**Searching crystals of space group Imma that contain fluorine for a chosen volume per atom**

One by one, 14 crystals of space group Imma that contain fluorine are calculated with PBE+U in VASP, with the goal of finding a volume per atom of 12.83 Å³ within 0.20 Å³.

The table below lists the mean atomic mass of each candidate, which is already known.

```
candidate  mean atomic mass (u)
LiCdNi2F7                    34
RbCrNiF6                     34
RbCoNiF6                     35
MnTl2NiF7                    60
KMgMnF6                      26
Li2MnNiF7                    24
Na2LuCoF7                    38
CsCoNiF6                     41
KCdNiF6                      36
NaLiFeF4                     23
Na2MnNiF7                    27
Na2CrCuF7                    27
KCoNiF6                      30
CsMgMnF6                     36
```

The choice of candidates is guided by earlier results for crystals of space group Imma that contain fluorine, in which a higher mean atomic mass usually came with a larger volume per atom.

A first calculation on MnTl2NiF7 yields 15.95 Å³.

This is too high, so a crystal with a lower mean atomic mass is chosen next: CsCoNiF6, with a mean atomic mass of 41 u. It gives 15.65 Å³.

As the value is too high, the next candidate should have a lower mean atomic mass. For NaLiFeF4, with 23 u, the calculation gives 12.94 Å³.

The value for NaLiFeF4, 12.94 Å³, lies close enough to 12.83 Å³, which concludes the search after three runs.